## Screening crystals that contain aluminium by their effective electron mass

In this example we search among 8 crystals that contain aluminium. The goal is an effective electron mass of 0.60 mₑ, within 0.07 mₑ. We run r2SCAN calculations in the unnamed code, one candidate after another. Here is a table of the band gap for all candidates. The values come from earlier calculations.

```
candidate         band gap (eV)
Li3Al2GaO6 (Cm)           2.168
ScAlO3 (R-3c)             4.510
AlIn6Sb7 (R3)             0.304
ScAlGa2O6 (C2/m)          2.498
BaTiAl2O6 (R32)           1.893
Sc2AlGaN4 (I-4)           3.196
AlIn2AsP2 (Cm)            1.384
Mg2Al3GaO8 (Cm)           4.849
```

Earlier results for crystals that contain aluminium show a trend. Those with a larger band gap mostly have a larger effective electron mass. We use this to guide our choice.

1. Let us begin with AlIn2AsP2. Its effective electron mass is 0.10 mₑ.
2. The value lies below the target. The next candidate should have a larger band gap. ScAlGa2O6 has 2.498 eV, and it gives 0.37 mₑ.
3. A straight line through the last two results puts the target at a band gap of about 3.447 eV. Of the remaining candidates, Sc2AlGaN4 comes nearest (3.196 eV), and it gives 1.77 mₑ.

This search ends without finding the wanted crystal. The results so far narrow the band gap down to a range. The search rule narrows it in the same way. That range runs from 2.498 eV to 3.196 eV. No untried candidate has a band gap inside it. The closest we came was ScAlGa2O6, at 0.37 mₑ.